### Setting the biaxial strain in its plane to hit a target mean nearest-neighbour distance for Ge2PBr (single layer)

The question was which biaxial strain in its plane brings the mean nearest-neighbour distance of Ge2PBr (single layer) to 2.4725 Å, give or take 0.0005 Å. I answered it with PBEsol runs in GPAW. Keep in mind that the settings are limited to -2, -1, 0, +1 and +2 %.

The first run, at 0 %, gave 2.4797 Å. The value is too high. From physics, stretching a crystal usually moves its atoms apart. So the next run uses -1 %. The result is 2.4785 Å. The value moved the right way but didn't get there. So I pushed on to -2 %, which gave 2.4723 Å. This lies within the tolerance of the target. The search took three runs. Between the runs, an interpolation puts exactly 2.4725 Å near -1.97 %.